**Finding a crystal with a given volume per atom among crystals of space group Pmmn**

The question is which of 10 crystals of space group Pmmn has a volume per atom of 10.6 Å³. A tolerance of 0.6 Å³ is allowed. Each candidate is calculated one at a time with PBE+U in VASP.

Below, each candidate appears with its known mean atomic mass.

```
candidate	mean atomic mass (u)
Eu3Ag6Pb5	153
NdGdPb9	197
NdEuSi9	50
RbNa2NiO3	34
SrMn4O9	32
CsRbCr2F8	40
Eu2Cd2SiP	98
MgCrNiO4	28
VAuF4	54
BaV2NiO7	37
```

Among crystals of space group Pmmn, a higher mean atomic mass mostly goes with a larger volume per atom. Earlier results show this. We use it to pick the next candidate. We start with BaV2NiO7. The result is 15.2 Å³. Too high. The next candidate needs a lower mean atomic mass. We take MgCrNiO4, at 28 u. The result is 10.6 Å³. The result meets 10.6 Å³. So this crystal is the answer.